Runs with rev-vdW-DF2 in VASP are used to determine the pressure at which V2TeI2O (P4mm) has a density of 6.843 g/cm³, within 0.070 g/cm³. Calculations are available only at 0, 2, 4 and 8 GPa.

The initial calculation, at 2 GPa, returns 6.421 g/cm³. At this stage the result is too low. It is known that pressure raises the density, so the search moved to 4 GPa, which gave 6.624 g/cm³. A linear estimate from the last two runs puts the target at roughly 6.2 GPa. The closest setting available is 8 GPa, and it gives 6.963 g/cm³. The target of 6.843 g/cm³ falls between the results of two adjacent settings, 4 GPa and 8 GPa, and no available setting lies between these. Neither result is within the tolerance. The best available is 8 GPa, giving 6.963 g/cm³, and a straight-line estimate places the target near 6.6 GPa.